Adjusting biaxial strain in the (001) plane to reach a target mean nearest-neighbour distance in Mg2SiH2O5 (Imm2)

At which biaxial strain in the (001) plane does the mean nearest-neighbour distance of Mg2SiH2O5 (Imm2) come to 1.466 Å, to within 0.001 Å? This question is addressed through PBEsol calculations carried out in VASP. Calculations can be carried out only at the following settings: -1, 0, +1 and +2 %.

The initial run was made at 0 % and produced 1.470 Å.

Because stretching a crystal usually moves its atoms apart, a value that is too high indicates which side of the range to pursue. The run at -1 % was chosen on that basis and yields 1.467 Å. The tolerance is met, and the search is accordingly closed.